# Searching crystals of space group Cmmm for a target formation energy

Using PBEsol in VASP, we calculate the formation energy of 15 crystals of space group Cmmm one at a time until we find one that reaches -2.68 eV/atom within 0.10 eV/atom.

The mean atomic mass of each candidate is known beforehand and is listed below.

| candidate | mean atomic mass (u) |
|---|---|
| TiSi3O8 | 21.7 |
| FeAg | 81.9 |
| BaSr | 112.5 |
| GeSn3O8 | 46.4 |
| BaCu3O4 | 49.0 |
| TiV3O8 | 27.4 |
| NbVTe4 | 109.0 |
| TaFeTe2O2 | 87.3 |
| InFe2 | 75.5 |
| TlFe2 | 105.4 |
| Al5CoNi4 | 42.9 |
| Ti2Al2CoNiRh2 | 59.1 |
| AuPd3 | 129.1 |
| SrCaZr2O6 | 40.6 |
| Co2NiRh | 69.9 |

Among crystals of space group Cmmm, a higher mean atomic mass has mostly gone together with a higher formation energy in earlier results. We use this trend to decide which candidate to try next. Beginning with FeAg, we find a formation energy of 0.45 eV/atom. Since the result is too high, TiSi3O8 comes next. Its mean atomic mass of 21.7 u is lower. The calculation gives -2.84 eV/atom. A linear estimate from the last two results places the target near a mean atomic mass of 24.6 u. Among those left, TiV3O8 comes closest with 27.4 u, and the calculation gives -2.62 eV/atom. Since this is within the tolerance of the target, this crystal is the one we were looking for.